One candidate at a time, the minimum direct gap is calculated with PBE in CP2K 2026.2 until one of 13 crystals that contain silicon gives 3.19 eV within 0.20 eV. Candidates and their formation energy from prior calculations:

| candidate | structure | formation energy (eV/atom) |
|---|---|---|
| Si3Sn | Fmm2 | 0.212 |
| ZrSi2N4 | I-42d | −1.150 |
| Li2Sc2SiGe3O12 | P1 | −2.345 |
| Y2Si3P4O3 | P-42_1m | −1.486 |
| Si3SnO8 | Immm | −2.148 |
| Li4SiGeSe6 | Cm | −0.829 |
| SiSn3O8 | R-3 | −1.551 |
| Si6PbC7 | I-4m2 | 0.073 |
| Ru8Si7Ge | R3 | −0.553 |
| SnSiO4 | Pmmm | −1.747 |
| MgSiO3 | R3c | −2.546 |
| Si4SnC5 | I-4m2 | 0.040 |
| HfSiO4 | P2 | −3.029 |

Guide for the search: in crystals that contain silicon, earlier results pair a higher formation energy mostly with a smaller minimum direct gap.

1. Run 1: MgSiO3. Result 4.97 eV.
2. A higher formation energy should lower the result. Candidate Y2Si3P4O3 (−1.486 eV/atom) gives 1.68 eV.
3. From a linear estimate the target lies at a formation energy of about −1.973 eV/atom. Si3SnO8, with −2.148 eV/atom, comes nearest of those left and gives 3.11 eV.

That matches the target within tolerance. The search ends with this crystal.